The search covers 10 point defects in crystals that contain carbon, with a substitution energy of 3.527 eV, within 0.200 eV, as the aim. One candidate at a time is calculated with PBE in GPAW 26.7.0. For each candidate the change in volume per atom is known from earlier calculations and appears in the following table.

```json
[
  {"candidate": "TiTaWC3", "crystal structure": "I4mm", "defect": "Zr-doped, cell of 30 atoms", "change in volume (%)": 0.9},
  {"candidate": "Si5Ge3C2", "crystal structure": "C2", "defect": "Bi-doped, cell of 30 atoms", "change in volume (%)": 2.8},
  {"candidate": "Al4C3", "crystal structure": "R-3m", "defect": "Sn-doped, cell of 28 atoms", "change in volume (%)": 2.9},
  {"candidate": "SiSnC2", "crystal structure": "P3m1", "defect": "Pb-doped, cell of 36 atoms", "change in volume (%)": 0.8},
  {"candidate": "Hf2CS", "crystal structure": "R-3m", "defect": "Br-doped, cell of 28 atoms", "change in volume (%)": 1.7},
  {"candidate": "Ti4GeC3", "crystal structure": "P-43m", "defect": "P-doped, cell of 32 atoms", "change in volume (%)": -0.7},
  {"candidate": "Si3Ge3C2", "crystal structure": "R3m", "defect": "Ga-doped, cell of 32 atoms", "change in volume (%)": 0.9},
  {"candidate": "ZrC", "crystal structure": "rock salt", "defect": "Hf-doped, cell of 32 atoms", "change in volume (%)": -0.2},
  {"candidate": "C", "crystal structure": "diamond", "defect": "P-doped, cell of 54 atoms", "change in volume (%)": 2.9},
  {"candidate": "Ca3TeC", "crystal structure": "Pm-3m", "defect": "Br-doped, cell of 35 atoms", "change in volume (%)": 0.3}
]
```

In point defects in crystals that contain carbon, as earlier results show, the substitution energy mostly rises with the change in volume per atom, being higher where the change in volume per atom is larger, and the choice follows this.

The first candidate is Bi-doped Si5Ge3C2, with a substitution energy of 1.998 eV. This result is too low, so a crystal with a larger change in volume per atom is taken next: Sn-doped Al4C3, with a change in volume per atom of 2.9 %. It gives 3.611 eV. The crystal sought is thus found, its value meeting the target of 3.527 eV within the tolerance.